We have 11 crystals of the CsCl type and want the one with a maximum atomic spin moment of 2.147 μB, allowing 0.100 μB. The maximum atomic spin moment is calculated with r2SCAN in VASP for one candidate at a time. The atomic positions and cell shapes were relaxed with PBEsol first.

For each candidate, the density of states near the Fermi level is known from earlier calculations, as shown in the table.

| candidate | DOS within 0.2 eV of the Fermi level (states/eV per atom) |
|---|---|
| RuRe | 1.30 |
| FeNi | 1.24 |
| TmZn | 3.57 |
| MnPd | 0.49 |
| CoPt | 0.79 |
| FeRh | 0.77 |
| CoRu | 1.26 |
| ZrCu | 1.36 |
| GdCu | 0.78 |
| MnW | 0.96 |
| CoNi | 1.15 |

Earlier results tell us something useful here: among crystals of the CsCl type, the maximum atomic spin moment is mostly smaller when the density of states near the Fermi level is higher. The choice of candidates follows this trend.

Starting with MnPd, we get a maximum atomic spin moment of 4.101 μB.

Too high. Next is ZrCu, whose density of states near the Fermi level is higher, at 1.36 states/eV per atom. Its result is 0.000 μB.

From a linear estimate based on the last two runs, the target should lie at a density of states near the Fermi level near 0.90 states/eV per atom. The closest candidate left is MnW, with 0.96 states/eV per atom. Its result is 1.962 μB.

Fitting a straight line through the last two results, the target lies near a density of states near the Fermi level of 0.92 states/eV per atom. So we try CoPt, with a density of states near the Fermi level of 0.79 states/eV per atom, and obtain 2.171 μB.

This is within the tolerance, so this crystal is the one we were looking for.